**Choice of a crystal with a prescribed density from crystals that contain zinc**

To find which of 15 crystals that contain zinc has a density of 4.25 g/cm³ within 0.10 g/cm³, I calculated the candidates one by one using VASP at the PBE level.

For all candidates the mean atomic mass is known beforehand, as shown here.

```
candidate	mean atomic mass (u)
Zn2BeTeS2 (P4/mmm)	55.25
ZnBe2Te3 (P6_3mc)	77.70
Zn4SeS3 (Cmm2)	54.58
Zn2InO (P-4m2)	65.39
Zn5Cd2Te (P-3m1)	84.91
Zn3BeSe4 (Pmm2)	65.13
ZnPt (P4/mmm)	130.23
ZnCd2Se2S (R3m)	80.03
Li2ZnO2 (P-3m1)	22.25
CdZnS2 (Pmc2_1)	60.48
Zn2BeTe3 (P1)	87.10
Zn2SnN2 (P-4m2)	55.50
ZnS7 (P2)	36.23
Zn2CdSe3 (P-3m1)	80.01
ZnRhSe3 (cubic perovskite)	81.04
```

In earlier results for crystals that contain zinc, those with a higher mean atomic mass mostly had a higher density. I relied on this when choosing the next candidate.

A first calculation for Zn5Cd2Te gave 7.02 g/cm³.

To bring the value down, I chose CdZnS2, whose mean atomic mass is lower at 60.48 u. Its result was 4.36 g/cm³.

I estimated the required mean atomic mass at about 59.47 u with a straight line through the last two points. Zn2SnN2, at 55.50 u, was the closest match left and gave 5.90 g/cm³.

Zn2SnN2 did not follow the expected trend, and its result lies further from the target. Factors other than the mean atomic mass evidently play a part. With the result too high, a lower mean atomic mass was called for, and ZnS7 (36.23 u) came next, giving 1.75 g/cm³.

A straight line through the last two results put the target at a mean atomic mass of about 47.84 u. Of the remaining candidates, Zn4SeS3 came nearest (54.58 u) and gave 4.31 g/cm³.

Its value matches the target of 4.25 g/cm³ within the tolerance, so this is the crystal I was looking for.